Runs with PBEsol in VASP 6.6.1 are used to find the biaxial strain in the (0001) plane at which AlInAs2 (R3m) reaches an in-plane stress of -2.2 GPa. A deviation of up to 0.2 GPa is accepted. Calculations are available only at -1.6, -0.8, +0.8 and +1.6 %.

At +1.6 %, the first run gives 2.0 GPa. A result that is too high calls for a change of setting. The change is chosen because more stretching needs more tensile stress. +0.8 % is taken next. It yields 1.0 GPa.

By a straight line through the last two results, the target lies at about -1.76 %. Of the available settings, -1.6 % is nearest. It yields -2.2 GPa. The target of -2.2 GPa is reached within the tolerance. The search ends after three runs.

Below, each run appears as one row. The rows follow the order in which the runs were made.

```
strain (%)  in-plane stress (GPa)
1.6                           2.0
0.8                           1.0
-1.6                         -2.2
```